### Matching a wanted Debye temperature among crystals that contain tungsten

In this exercise we look among 12 crystals that contain tungsten for one with a Debye temperature of 458.09 K, within 9.00 K. The Debye temperature is calculated for one candidate at a time with PET-OMAD-S in UPET. Before starting, we gather the mean nearest-neighbour distance of each candidate from earlier calculations in the following table.

| candidate | structure | mean nearest-neighbour distance (Å) |
|---|---|---|
| AlWCN | P3m1 | 1.9522 |
| Ca2WMoO8 | I-4 | 1.8948 |
| TiNbAl12W2 | Pmmm | 2.6741 |
| TaW2Mo | Cmm2 | 2.7207 |
| LiAlW2O8 | P2 | 1.8599 |
| AlW | Cmmm | 2.6898 |
| TaAl2W5 | P-4m2 | 2.5614 |
| Ta4W5 | P-3m1 | 2.7210 |
| W2MoS6O3 | Cmmm | 2.1161 |
| Mg6WSO12 | R-3 | 1.8618 |
| TaW2CN2 | Amm2 | 2.1781 |
| Ti2Ta4WC7 | Cm | 2.1616 |

Since earlier results for crystals that contain tungsten show that those with a larger mean nearest-neighbour distance mostly have a lower Debye temperature, we let the mean nearest-neighbour distance guide our choice.

As a first candidate we take Ca2WMoO8, which gives 357.90 K. That falls short of the target, so we move to LiAlW2O8, which has a smaller mean nearest-neighbour distance of 1.8599 Å. The calculation gives 457.82 K. The search among the crystals is complete, since this one meets the target of 458.09 K.